### A target band gap among crystals that contain phosphorus

Target: a band gap of 1.39 eV, with a tolerance of 0.05 eV. Candidates: 10 crystals that contain phosphorus. Each is calculated in turn with LDA in VASP.

For each candidate, the mean atomic mass is known in advance:

| candidate | structure | mean atomic mass (u) |
|---|---|---|
| AlInP2 | Pmc2_1 | 51 |
| WP2O6 | Cmce | 38 |
| Al3In2As3P2 | R3m | 60 |
| AlP | zinc blende | 29 |
| EuCuP | P6_3/mmc | 82 |
| CsBa2PCl2 | P-6m2 | 85 |
| TaGaCd2P4 | Pmm2 | 75 |
| In4As3P | I-42m | 89 |
| Al3As2P | P3m1 | 44 |
| In2B2As3P | R3m | 63 |

Earlier results for crystals that contain phosphorus point to a trend. A higher mean atomic mass mostly comes with a smaller band gap, so we pick candidates accordingly.

The first candidate is WP2O6, with a band gap of 0.00 eV. The result is below the target, which points to a crystal with a lower mean atomic mass. For AlP, with a mean atomic mass of 29 u, the value obtained is 1.43 eV. This is the crystal we were looking for, so the search ends here.